At what biaxial strain in the (0001) plane does the maximum zone-centre phonon frequency without LO shift of Na2HCl (R-3m) come to 652.5 cm⁻¹, within 2.0 cm⁻¹? This is settled by calculations with PBEsol in VASP 6.6.1. No settings other than 0, +1, +2 and +3 % were accessible to the calculations.

A first calculation at 0 % gives 656.2 cm⁻¹. The value from the first run, made at an extreme setting, exceeds the target. With the search thus confined to one side, +2 % follows and gives 639.0 cm⁻¹. The target lies between the results at 0 % and +2 %, so the next run is at +1 %, between them. It gives 647.1 cm⁻¹. The target of 652.5 cm⁻¹ lies between the results for the neighbouring settings 0 % and +1 %, yet neither comes within the tolerance. The closer is 0 %, with 656.2 cm⁻¹, and a straight line between the two results reaches the target at about +0.4 %.